This section seeks the biaxial strain in its plane that brings the mean nearest-neighbour distance of WSeS (single layer) to 2.470 Å within 0.002 Å, using a series of rSCAN calculations in GPAW. The set of settings at which calculations were possible is limited to -1.5, 0, +1.5 and +3 %.

The first calculation, at 0 %, gives 2.451 Å. The search has so far produced a value that is too low. As stretching a crystal usually moves its atoms apart, the next run is made at +3 %, which returns 2.474 Å. Between 0 % and +3 % the value passes through the target. A calculation at +1.5 %, inside this range, gives 2.462 Å. Between the adjacent settings +1.5 % and +3 % the result passes the target of 2.470 Å, but neither lies within the tolerance. The nearest result is that of +3 %, namely 2.474 Å. By linear interpolation, the target would be reached at about +2.5 %.